Search over pressure for a target melting point in Os (hcp)

Calculations with PBEsol in VASP 6.6.1 serve to locate the pressure at which Os (hcp) reaches a melting point of 3548.3 K, within 10.0 K. Melting was simulated with a machine-learned potential, and the result corrected to PBEsol. The available settings were limited to 0, 2.5, 5 and 7.5 GPa.

Starting at 0 GPa, the calculation gives 3333.0 K.

With the first setting already at the limit of the range and its result too low, every remaining candidate lies on one side. Next in line is 2.5 GPa, with a result of 3441.5 K.

From a linear estimate through the last two runs, the target lies near 5.0 GPa, so the next run is at 5 GPa, the closest setting available. It gives 3545.0 K.

With this value inside the tolerance, the search stops after three runs.